### Finding the strain along [001] under uniaxial stress that gives SiGe2SnO8 (Immm) a chosen minimum direct gap

In this search, the setting that changes is the strain along [001] under uniaxial stress, and the goal is a minimum direct gap of 1.89 eV for SiGe2SnO8 (Immm), within 0.01 eV. All runs use PBEsol in GPAW. It helps to keep in mind that the calculations cover just 0, +1.5, +3 and +4.5 %, and nothing beyond these settings.

At 0 %, the starting point, the result is 1.93 eV. The first run already used a setting at one end of the available range, and its result came out too high. That leaves only settings on one side to try, so the next run uses +3 %. It gives 1.86 eV.

Following a straight line through the latest two runs leads to roughly +1.7 %. At +1.5 %, the closest setting, the value is 1.89 eV. The target of 1.89 eV has now been reached closely enough, and the search finishes after three runs.